I looked for the pressure at which the change in volume per atom of FeCo2Ge (Heusler) comes to -3.635 %, within 0.200 %, using PBE in VASP. Runs are possible only at 2.5, 5, 7.5 and 10 GPa.

The first run, at 10 GPa, gives -4.734 %.

With the first run at the limit of the range giving a value that was too low, every remaining setting lies on one side of it. Next in line was 7.5 GPa, which gave -3.662 %. This meets the target of -3.635 % within the tolerance, and the search stops after two runs.